The aim is to find, among 14 crystals that contain niobium, a crystal whose maximum zone-centre phonon frequency without LO shift is within 30 cm⁻¹ of 284 cm⁻¹. Each candidate is calculated in turn with PBEsol in VASP.

The mean atomic mass of each candidate is already known:

```json
[
  {"candidate": "TiNbB (P3m1)", "mean atomic mass (u)": 50.53},
  {"candidate": "KBaNbSnO6 (F-43m)", "mean atomic mass (u)": 48.40},
  {"candidate": "Nb2Mo3N5 (P-6m2)", "mean atomic mass (u)": 54.37},
  {"candidate": "Na2TaNbO6 (R-3)", "mean atomic mass (u)": 41.58},
  {"candidate": "NbMo (Cmme)", "mean atomic mass (u)": 94.43},
  {"candidate": "NbPt (R-3m)", "mean atomic mass (u)": 143.99},
  {"candidate": "NbCu (CsCl type)", "mean atomic mass (u)": 78.23},
  {"candidate": "Nb3AsP2 (Cc)", "mean atomic mass (u)": 69.26},
  {"candidate": "NbAu3 (P4/mmm)", "mean atomic mass (u)": 170.95},
  {"candidate": "Sc2TaNbO8 (P2)", "mean atomic mass (u)": 40.98},
  {"candidate": "NbInO4 (Cmmm)", "mean atomic mass (u)": 45.29},
  {"candidate": "TaNb2CN2 (P3m1)", "mean atomic mass (u)": 67.80},
  {"candidate": "Nb3Al2W3 (R32)", "mean atomic mass (u)": 110.53},
  {"candidate": "NbCo2Ir (P4/mmm)", "mean atomic mass (u)": 100.75}
]
```

The choice uses the trend found earlier for crystals that contain niobium: a higher mean atomic mass mostly comes with a lower maximum zone-centre phonon frequency without LO shift.

We start with TaNb2CN2, whose maximum zone-centre phonon frequency without LO shift comes out as 685 cm⁻¹. The value exceeds the target, so Nb3Al2W3, with a higher mean atomic mass of 110.53 u, comes next and gives 324 cm⁻¹. Too high. The next candidate has a higher mean atomic mass: NbPt, at 143.99 u, gives 181 cm⁻¹. Based on the results so far and the search rule, the wanted crystal should have a mean atomic mass between 110.53 u and 143.99 u, but none of the untried candidates falls in this range. The closest result was that of Nb3Al2W3, 324 cm⁻¹.